### Finding the pressure at which Li2TaPO6 (P4/m) reaches a chosen volume per atom

Calculations with MACE-MPA-0+D3(BJ) in MACE are used to find out which pressure brings the volume per atom of Li2TaPO6 (P4/m) to 9.43 Å³, to within 0.02 Å³. It should be kept in mind that runs are possible only at 0, 2, 4 and 8 GPa.

Starting at 0 GPa, the calculated value is 9.63 Å³. At this stage the value is too high. Since pressure lowers the volume per atom, the search moved to 2 GPa, and the calculation there gave 9.53 Å³. A linear estimate from the last two runs gives about 4.0 GPa. The next run is therefore made at 4 GPa, the nearest available setting, and gives 9.43 Å³. This result is close enough to the target of 9.43 Å³, and the search stops after three runs.